Target: effective hole mass of Mo2SeS3 (P-3m1) equal to 0.68 mₑ, tolerance 0.01 mₑ. Variable: biaxial strain in the (0001) plane. Method: PBE+D3(BJ). Program: VASP. Runs are available only at the following settings: 0, +1, +2 and +3 %.

The initial calculation at +2 % yields 0.72 mₑ. Result too high. To establish the direction, the next run is at +3 %: 0.67 mₑ. This is within the tolerance, and the search ends. Interpolation between the runs gives exactly 0.68 mₑ at about +2.80 %.